This search asks which pressure gives GaIn3TeSe3 (P3m1) a lattice parameter c of 16.5802 Å, with a tolerance of 0.0200 Å. The answer comes from a series of calculations with PBE+D3(BJ) in GPAW. Only 0, 0.5, 1 and 2 GPa are available as settings for the runs, and any answer must be chosen from among them.

At 0 GPa, the starting point of the search, the result is 16.7215 Å.

Since the result so far is too high and since pressure usually shortens the lattice parameters, the sensible next step is 0.5 GPa. Running it gives 16.5803 Å.

The result lies within the tolerance, which means the search is finished. Reaching 16.5802 Å took two runs.